## A search over strain along [001] under uniaxial stress for a target mean nearest-neighbour distance of SnBi2Te4 (I-4m2)

The question here is which strain along [001] under uniaxial stress gives SnBi2Te4 (I-4m2) a mean nearest-neighbour distance of 3.149 Å, within 0.002 Å. We calculate the mean nearest-neighbour distance with rev-vdW-DF2, using CP2K 2026.2. The calculations are possible at -1, -0.5, 0, +0.5 and +1 % and at no other setting.

We begin with a run at 0 %, which gives 3.167 Å. The current value is too high, and stretching a crystal usually moves its atoms apart. The next setting is therefore -0.5 %. It returns 3.158 Å. A linear estimate from the last two points puts the target at about -1.00 %. The closest setting available is -1 %, and it yields 3.148 Å. This meets the target of 3.149 Å within the tolerance, and the search finishes after three runs.